We seek the biaxial strain in the (111) plane at which Ni3Si (Cu3Au type) has a minimum optical phonon frequency of 178.47 cm⁻¹, within 3.00 cm⁻¹. The calculations use PET-OMat-S in UPET 0.3.1. The search is limited to the settings 0, +1.2, +2.4 and +3.6 %.

At +3.6 %, the first run yields 140.66 cm⁻¹. An extreme setting was tried first. The value there is too low. Only one direction is left open. Setting +1.2 % is run next. It yields 179.47 cm⁻¹. This matches the target of 178.47 cm⁻¹ within the tolerance. The search ends after two runs.